The aim is to find, among 13 crystals that contain hafnium, a crystal whose volume per atom is 23.411 Å³ within 0.600 Å³. We calculate one candidate after another, using MACE-MPA-0+D3(BJ) in MACE. The mean atomic mass of each candidate is already known and is listed below.

```
candidate           mean atomic mass (u)
BaCaHf2O6 (P4/mmm)                 63.04
ZrHf2SnS8 (I-42m)                  68.62
HfSn3Se3S5 (Pm)                    77.65
Zr2Hf3S10 (P-3m1)                  69.23
LaScHf2O7 (C2)                     59.35
MgHfO3 (Cmcm)                      50.16
HfTiAs2Br2 (Pm)                    89.33
Ba2HfTiO6 (Pmm2)                   59.70
HfGeO4 (P2_12_12)                  52.52
HfSi2GeO8 (I-4m2)                  36.27
RbHfAgTe3 (P2_1/m)                125.77
BaHfAl2O6 (Imm2)                   46.58
YScHf2O7 (C2)                      54.80
```

For crystals that contain hafnium, earlier results suggest that the volume per atom is mostly larger where the mean atomic mass is higher. We let this guide the search. For the first candidate, YScHf2O7, the calculation gives 15.246 Å³. Too low, so we move to a higher mean atomic mass and try HfTiAs2Br2 (89.33 u). Its result is 24.685 Å³. From the last two results, a straight line reaches the target at a mean atomic mass of about 84.67 u. We take HfSn3Se3S5 (77.65 u), the nearest remaining candidate, and get 23.151 Å³. With this result inside the tolerance, the search has found its crystal after three runs.